# Dependence of the lattice parameter a of Ge (diamond) on pressure

Calculations with r2SCAN in GPAW 26.7.0 are used to identify the pressure that brings the lattice parameter a of Ge (diamond) to 5.6566 Å, within 0.0020 Å. Only the settings 0, 0.5, 1 and 2 GPa are accessible to calculation.

At 0.5 GPa, the first run produces a value of 5.6690 Å.

The result so far is too high. The relation that pressure usually shortens the lattice parameters determines the side on which the search continues, and the calculation at 1 GPa yields 5.6562 Å.

This value lies within the tolerance, and the search concludes.